Finding the biaxial strain in the (0001) plane that gives Al2GaInO6 (R3) a target in-plane stress

The aim here is to find the biaxial strain in the (0001) plane at which Al2GaInO6 (R3) has an in-plane stress of 2.915 GPa, within 0.600 GPa, using SevenNet-0 calculations in SevenNet 0.13.0. Calculations can be carried out only at -1.5, -0.75, +0.75 and +1.5 %, so any answer is restricted to these settings.

We start at -1.5 %, which gives -6.544 GPa.

Because more stretching needs more tensile stress and the current value is too low, the workflow selects -0.75 % as the next setting. It returns -3.201 GPa.

Drawing a straight line through the two most recent points suggests about +0.62 %. The closest setting that can be used is +0.75 %, yielding 3.100 GPa.

That is within the tolerance of the target value, and no further runs are needed.